The task is to identify, among 10 crystals that contain sulfur, one with a shear modulus of 43.75 GPa within 1.00 GPa. Calculations with PET-OMat-S in UPET are carried out for one candidate at a time. Earlier calculations provide the volume per atom for every candidate, as set out in the following table.

| candidate | structure | volume per atom (Å³) |
|---|---|---|
| ZnReS4 | P2/m | 17.36 |
| ScMn2S3 | Immm | 17.27 |
| V2CuAuS4 | P-6m2 | 16.65 |
| Pb4TeSe2S | Pmmm | 30.62 |
| KGdIr2S6 | P4/mmm | 20.37 |
| CdAg2SnTe3S | Cc | 32.21 |
| HgPb3S4 | Pm-3m | 25.93 |
| MgCdC2S6 | R-3 | 19.80 |
| Zn3SiGe2C3S3 | P31c | 15.13 |
| MgCd2Se2S | P3m1 | 21.82 |

The choice among the candidates draws on earlier results for crystals that contain sulfur, in which those with a larger volume per atom mostly have a lower shear modulus. The search started from KGdIr2S6, for which the calculated shear modulus is 29.47 GPa. As the value is too low, the search moved to a smaller volume per atom, taking Zn3SiGe2C3S3 (15.13 Å³). The outcome was 71.48 GPa. A linear estimate from the last two results suggests a volume per atom of roughly 18.59 Å³. The closest remaining candidate is MgCdC2S6, with 19.80 Å³, whose calculation yielded 17.80 GPa. The last two results, taken on a straight line, point to a volume per atom of approximately 17.54 Å³. This is best matched among the remaining crystals by ZnReS4, with 17.36 Å³. The result was 43.19 GPa. The result matches the target of 43.75 GPa, so this is the crystal that was looked for.